At which biaxial strain in the (001) plane does the density of GeO2 (rutile) reach 5.76 g/cm³, within 0.01 g/cm³? To answer this, we ran PBE calculations in CP2K. Runs exist for 0, +0.5, +1 and +1.5 % and for no other settings.

The first run, at 0 %, gives 5.84 g/cm³.
So far the result is too high. We know that stretching a crystal usually lowers its density, so the search moves to +0.5 %. That run gives 5.80 g/cm³.
From the last two runs, a linear estimate gives roughly +1.00 %. The next run is at +1 %, the nearest available, and gives 5.76 g/cm³.
It is within the tolerance, so the search is done after three runs.